Finding a crystal with a given formation energy among crystals that contain germanium

We want a crystal among 12 crystals that contain germanium whose formation energy is 0.26 eV/atom to within 0.04 eV/atom. Each candidate is calculated separately with PBE in VASP 6.6.1.

The table lists the volume per atom of each candidate, taken from earlier calculations.

\begin{tabular}{lrr}
\hline
candidate & structure & volume per atom (Å³) \\
\hline
PdRuSiGe & P4mm & 14.4 \\
Ge8Sn4Te8SeS3 & P3m1 & 27.8 \\
Zr2Ni2Si3Ge & Pm & 15.6 \\
Zr3NiGe3 & C2/m & 17.6 \\
CaCuGeSe3 & P-6 & 24.0 \\
NbV2Ge2 & P4/mbm & 15.2 \\
GeSb & P4/mmm & 25.5 \\
Si5GeSb8 & Cc & 30.7 \\
PrFeGe4 & Pmma & 18.8 \\
GaGe & I-4m2 & 19.2 \\
Lu2NiPdGe2 & Pmmn & 17.9 \\
Ge4Pb7C3 & R3m & 27.1 \\
\hline
\end{tabular}

The choice follows a trend from earlier results for crystals that contain germanium: where the volume per atom is larger, the formation energy is mostly higher as well. The search starts with PdRuSiGe, which yields -0.32 eV/atom. The result lies below the target. A crystal with a larger volume per atom comes next, GaGe (19.2 Å³), and gives 0.14 eV/atom. The last result is below the target, so CaCuGeSe3 follows, whose volume per atom of 24.0 Å³ is larger. It yields -0.52 eV/atom. The rule of thumb fails for CaCuGeSe3, whose result is further from the target. Since the volume per atom does not tell the whole story, the search continues. To raise the value, the next choice has a larger volume per atom: Si5GeSb8, with 30.7 Å³, giving 0.28 eV/atom. This crystal is the match, and the search concludes.